## Adjusting volume per atom in BeTe (zinc blende) until the pressure matches the target

Target for BeTe (zinc blende): a pressure of 0.6 GPa, within 0.3 GPa. I change the volume per atom and calculate each setting with RPBE+D4 in VASP 6.6.1. My runs have to be done at one of 19.979, 20.404, 21.051, 21.254, 21.48, 21.679, 21.91, 22.34 and 22.529 Å³.

Run 1 at 19.979 Å³: 5.5 GPa. Result is too high. From physics, a smaller volume means a higher pressure. Next I ran 21.254 Å³, and it gave 0.8 GPa. That matches 0.6 GPa within tolerance. Done.